Target: a volume per atom of 20.973 Å³ for Si2Ge (P-3m1), within 0.030 Å³. The setting varied is strain along [1-100] under uniaxial stress, and the volume per atom is calculated with PET-MAD-S 1.6 using UPET. Runs are available only at -2.4, -1.2, 0, +1.2 and +2.4 %.

Starting at +2.4 % yields 21.246 Å³.
So far the value is too high, and stretching a crystal usually gives it more volume. On that basis +1.2 % is next. Outcome: 21.108 Å³.
A straight line through the last two runs reaches the target at about 0.0 %. The nearest available setting is 0 %, which gives 20.970 Å³.
The result meets the target (20.973 Å³) within tolerance. Search complete.